I looked among 11 crystals of space group R3m for an isotopically pure lattice thermal conductivity at 300 K of 36.5 W/(m K), within 2.0 W/(m K). The isotopically pure lattice thermal conductivity at 300 K was calculated for one candidate after another, with PBEsol in the unnamed code.

Below, each candidate is listed with its known mean atomic mass.

```
candidate    mean atomic mass (u)
Hg5Se4S                     135.1
MgCd4Te3Se2                 101.5
GaIn6P7                      69.7
Ga5Sb4As                     91.1
Al5Sb4As                     69.7
GaAl3As4                     56.3
Si3Ge5                       55.9
Ga7Sb2As2P3                  69.6
Ga2In5N7                     58.0
In5Sb4As                    113.6
AlGaIn2N4                    47.8
```

I relied on a trend seen in earlier results for crystals of space group R3m: where the mean atomic mass is higher, the isotopically pure lattice thermal conductivity at 300 K mostly falls.

I started with Al5Sb4As, which gives 27.0 W/(m K).

The result lies below the target, so the next candidate was GaAl3As4, with a lower mean atomic mass of 56.3 u. Its result is 37.7 W/(m K).

This crystal is the one I was looking for.